For Na2ZnSiO4 (Pc), the question is which biaxial strain in the (001) plane gives a minimum direct gap of 5.413 eV, to within 0.020 eV. It is answered with HSE06@PBE calculations in GPAW 26.7.0. Before the calculations, the structures were relaxed using r2SCAN. The choice of setting is confined to -2.4, -1.2, 0, +1.2 and +2.4 %.

A first run at +2.4 % yields 5.151 eV.

Because the opening run sat at an extreme of the range and fell short, the search can move in one direction only. +1.2 % is next and yields 5.242 eV.

The straight line through the two most recent runs meets the target at about −1.1 %. At −1.2 %, the nearest setting, the result is 5.408 eV.

The result is close enough to the target, and no further runs are needed.